### The pressure at which Ca2N (R-3m) reaches a target product of resistivity and mean free path

We want to find the pressure at which the product of resistivity and mean free path of Ca2N (R-3m) reaches 32.4 ×10⁻¹⁶ Ω m², within 0.2 ×10⁻¹⁶ Ω m². To answer this, we run calculations with PBE in VASP 6.6.1. For this question, the available settings are 0, 1.5, 3 and 4.5 GPa, and we cannot compute any values in between.

We begin with a run at 4.5 GPa, which gives 29.2 ×10⁻¹⁶ Ω m². I start at one end of the range, and the result falls short. This leaves settings on one side only. With 1.5 GPa, the value becomes 31.1 ×10⁻¹⁶ Ω m². From a linear estimate based on the last two runs, we expect the target near -0.6 GPa. We run at 0 GPa, the closest available setting, and obtain 32.3 ×10⁻¹⁶ Ω m². The result falls within the tolerance, so no further run is needed.